The biaxial strain in the (001) plane is varied until the maximum zone-centre phonon frequency without LO shift of ThGeO4 (I4_1/a) comes to 756.91 cm⁻¹, within 2.00 cm⁻¹. The runs use PBEsol in the unnamed code. Only -1.5, -0.75, 0, +0.75 and +1.5 % are possible as settings for the runs.

The first setting is 0 %, and it gives 748.19 cm⁻¹. The result is too low, but a single run does not show the direction. The next run, at +0.75 %, gives 740.50 cm⁻¹. A linear estimate from the last two runs points to about −0.85 %. The closest setting on offer is −0.75 %. It gives 755.87 cm⁻¹. This is within the tolerance, and the search ends after three runs.